This search uses PBEsol in the unnamed code to find out at which strain along [110] under uniaxial stress the band gap of SnO2 (rutile) comes to 0.87 eV, within 0.01 eV. Runs can be done only at -0.8, 0, +0.8 and +1.6 %, and at no other settings.

The search opens with a run at 0 %. The result is 0.92 eV. This is too high, and the right direction is not yet known. At +0.8 %, the second run gives 0.88 eV. Close enough to 0.87 eV, so no further runs are needed.